The task is to find which of 12 films with (11-20) faces has a surface energy of 1.4 J/m², within 0.1 J/m². The surface energy is calculated one candidate at a time with PBEsol in VASP.

We already have the mean nearest-neighbour distance of each candidate from previous calculations. They are:

| candidate | crystal structure | film | mean nearest-neighbour distance (Å) |
|---|---|---|---|
| Al3In2AsP4(11-20) | R3m | 6.0 Å | 2.39 |
| GdZnSi(11-20) | P-6m2 | 8.2 Å | 2.58 |
| SnPbSe2(11-20) | R-3m | 8.5 Å | 2.79 |
| ZnGaPS(11-20) | R3m | 7.6 Å | 2.30 |
| RbBa2PCl2(11-20) | P-6m2 | 8.9 Å | 3.06 |
| Al2InBP4(11-20) | P3m1 | 5.6 Å | 2.21 |
| In5Sb3AsP(11-20) | R3m | 6.7 Å | 2.68 |
| TaMoN2(11-20) | P3m1 | 9.2 Å | 1.98 |
| SrAl2InSb(11-20) | P3m1 | 4.5 Å | 2.82 |
| CoAg(11-20) | R-3m | 5.3 Å | 2.43 |
| GaInSb2(11-20) | P3m1 | 6.7 Å | 2.69 |
| Ni2PtSi4(11-20) | R-3m | 7.3 Å | 2.29 |

For films with (11-20) faces, earlier results suggest a trend: the mean nearest-neighbour distance and the surface energy tend to move in opposite directions, so those with a larger mean nearest-neighbour distance mostly have a lower surface energy. This guides which one to pick.

I started with ZnGaPS(11-20), which gives 0.7 J/m². Too low, so the next choice is a crystal whose mean nearest-neighbour distance is smaller. That is TaMoN2(11-20), at 1.98 Å, and it comes out at 1.3 J/m². This crystal is the answer, since its result is within the tolerance of the target.